## Screening crystals that contain germanium by band gap

Which of 11 crystals that contain germanium has a band gap of 3.2 eV, within 0.2 eV? We calculate the band gap for one candidate at a time with HSE06@PBE in GPAW 26.7.0. The crystal structures had been relaxed with r2SCAN before these calculations. For every candidate we already know the mean atomic mass, given in the following table.

```
candidate	structure	mean atomic mass (u)
CaGeO3	R-3c	32.14
BaGeH2O4	I-42d	34.50
GeSiC2	P-4m2	31.18
MgGeN2	P3m1	31.24
Si3GeO8	C2	23.74
Zn2GeSnO6	C2/m	41.81
Si5Ge6Sn	Pm	57.91
Si6Ge3Sn3N16	P1	34.52
SiGe	C2/c	50.36
Ag2GePbS4	Ama2	77.98
Si3Ge3N8	C2	29.59
```

Among crystals that contain germanium, a higher mean atomic mass has mostly gone together with a smaller band gap in earlier results. This helps us decide which candidate to try.

1. Our first choice is BaGeH2O4. Its band gap is 6.1 eV.
2. The value is too high. Si5Ge6Sn has a higher mean atomic mass, namely 57.91 u, so it comes next, giving 0.8 eV.
3. From the last two results, a straight line reaches the target at a mean atomic mass of about 47.31 u. We take SiGe (50.36 u), the nearest remaining candidate, and get 1.1 eV.
4. The value is too low. Si6Ge3Sn3N16 has a lower mean atomic mass, namely 34.52 u, so it comes next, giving 4.0 eV.
5. A straight line through the last two results puts the target at a mean atomic mass of about 38.89 u. Of the candidates left, Zn2GeSnO6 comes nearest (41.81 u), and it gives 3.3 eV.

Its value matches the target of 3.2 eV within the tolerance, so this is the crystal the search was meant to find.